For SiGe7 (P3m1), the strain along [0001] under uniaxial stress is varied until the density comes within 0.007 g/cm³ of 4.984 g/cm³, with each setting calculated in UPET at the PET-OMAD-S level. Only the settings -4.5, -3, -1.5 and 0 % are available for runs.

The initial setting is −3 %, for which the calculation gives 5.072 g/cm³. The next setting is −1.5 %, since the value so far is too high and stretching a crystal usually lowers its density. The run with −1.5 % returns 5.025 g/cm³.

A linear estimate places the target at about −0.2 %. Since 0 % is the nearest setting available, the next run is made there, with a result of 4.979 g/cm³. This result is accepted as within the tolerance, and the search is concluded.

A complete record of the runs is given in the following table, ordered as they were performed.

```
strain (%)	density (g/cm³)
-3	5.072
-1.5	5.025
0	4.979
```